Task: find the shear strain between [100] and [001] at which the mean nearest-neighbour distance of Ti3NbGe4 (Pmmm) reaches 2.620 Å, within 0.003 Å. Calculations with PET-OMat-S in UPET 0.3.1 answer this. The answer must come from runs at 0, +1.5, +3 and +4.5 %, since these are the only settings that can be computed.

The first run, at 0 %, gives 2.639 Å. The first run already used a setting at the end of the range, and its value came out too high. That leaves only the settings on one side of it, so the next run uses +1.5 %. It gives 2.619 Å. This is close enough to 2.620 Å. The search is complete. By interpolation, the setting for exactly 2.620 Å is about +1.43 %.